For MoSiGe (I4mm), I searched for the biaxial strain in the (001) plane that brings the volume per atom to 14.955 Å³ ± 0.040 Å³. All runs used PBE in GPAW. My runs are restricted to a fixed set of settings, namely 0, +1, +2 and +3 %.

I began with a run at +3 %, which gave 15.184 Å³. At this point the result is too high. I know that stretching a crystal usually gives it more volume, so the next setting to try is +2 %. It gave 14.941 Å³. The result lies within the tolerance of the target, so no further runs are needed.